Using PBE+D3(BJ) in CP2K 2026.2, we search for the biaxial strain in the (10-10) plane at which the volume per atom of AlN (wurtzite) equals 10.39 Å³ to within 0.01 Å³. The only settings at which we can run the calculation are -0.5, 0, +0.5 and +1 %.

Our first run is made at +1 % and returns 10.54 Å³. We know that stretching a crystal usually gives it more volume. With the current value too high, this points us toward 0 %, and the run there gives 10.39 Å³. This meets the target of 10.39 Å³ within the tolerance, which brings the search to an end.